We search 12 crystals of space group R3m for one whose density equals 5.99 g/cm³ within 0.20 g/cm³. Each candidate in turn gets a calculation with PET-MAD-S 1.6 in UPET.

Each candidate comes with a known mean atomic mass, as listed below:

<table>
<tr><th>candidate</th><th>mean atomic mass (u)</th></tr>
<tr><td>Al4As2PN</td><td>37.8</td></tr>
<tr><td>HfZnP2</td><td>76.5</td></tr>
<tr><td>AlGa4As4N</td><td>62.0</td></tr>
<tr><td>Ti7C3N4</td><td>30.5</td></tr>
<tr><td>Be2Cd2Te3Se</td><td>88.1</td></tr>
<tr><td>SrZrPt2Bi2</td><td>164.5</td></tr>
<tr><td>RbK3ZnP2</td><td>47.2</td></tr>
<tr><td>In5Sb3As2</td><td>108.9</td></tr>
<tr><td>LiCNO</td><td>12.2</td></tr>
<tr><td>InCuTe2</td><td>108.4</td></tr>
<tr><td>TiSiC2</td><td>25.0</td></tr>
<tr><td>Ge3Sn3C2</td><td>74.8</td></tr>
</table>

To choose among the candidates, the search uses what earlier results show for crystals of space group R3m, namely that a higher mean atomic mass mostly comes with a higher density.

The first candidate, Al4As2PN, gives 3.32 g/cm³. This is too low, so the next candidate has a higher mean atomic mass: Be2Cd2Te3Se, with 88.1 u. It gives 5.41 g/cm³. From a straight line through the last two results, the target corresponds to a mean atomic mass of about 102.1 u. Of the crystals left, InCuTe2 (108.4 u) fits best and returns 5.97 g/cm³. This crystal is therefore the one the search looks for.